Here the task is to pick, out of 12 crystals of space group Cmmm, one whose band gap is 2.432 eV, within 0.200 eV. Each candidate is run separately with LAK in VASP 6.6.1. All calculations start from structures already relaxed with PBEsol. Already known for every crystal is the mean atomic mass, given in the table below.

| candidate | mean atomic mass (u) |
|---|---|
| Ta3VC4 | 80.2 |
| PtWO4 | 73.8 |
| Hf3GeO8 | 61.3 |
| TaAlO4 | 45.3 |
| SiGeSn2O8 | 38.8 |
| HfVO4 | 48.9 |
| BaSrHf2O6 | 67.8 |
| InSbS4 | 60.8 |
| CaPt3O6 | 72.1 |
| RuSnS4 | 58.0 |
| V2Se5 | 71.0 |
| SiGeO4 | 27.5 |

Earlier results for crystals of space group Cmmm show that those with a higher mean atomic mass mostly have a smaller band gap, which helps guide the choice.

The first candidate is InSbS4, and its band gap comes out as 0.000 eV.

That is too low, so a crystal with a lower mean atomic mass comes next: SiGeSn2O8, whose mean atomic mass is 38.8 u. It gives 2.467 eV.

This crystal matches 2.432 eV within tolerance, which ends the search.